This search goes through 12 crystals of 5 elements until one reaches a formation energy of −2.64 eV/atom within 0.09 eV/atom. Calculations use PBEsol in Quantum ESPRESSO, one candidate at a time.

Earlier calculations give the following values of mean nearest-neighbour distance for the candidates.

```
candidate              mean nearest-neighbour distance (Å)
ZrHfTi2Si6Ge2 (C2)                                  2.5995
ScAlGaInS6 (R3)                                     2.4318
KCd2BO3F2 (R32)                                     1.8794
Li4Ti2SiGeO10 (P-4m2)                               1.7722
KBe2BO3F2 (R-3c)                                    1.5934
BaSrZn2S2O2 (Amm2)                                  2.2488
YAlGaBiO6 (R3)                                      1.9942
Sc2AlGa3PN5 (P3)                                    1.9934
MgZnGeSnO6 (R3)                                     1.9520
ZnCdCu4Ge2Se8 (Amm2)                                2.3991
BaSrZrRuO6 (Pmmm)                                   2.1641
Al2Ga2Sb2PN (P2)                                    2.2065
```

For crystals of 5 elements, earlier results link a larger mean nearest-neighbour distance to a higher formation energy in most cases. This trend guides which candidate is tried next. For ZnCdCu4Ge2Se8, the first candidate, the calculated formation energy is −0.32 eV/atom. The result is above the target. We move to a smaller mean nearest-neighbour distance and try Li4Ti2SiGeO10 (1.7722 Å), which gives −2.59 eV/atom. With this result, the sought crystal is found and the search is complete.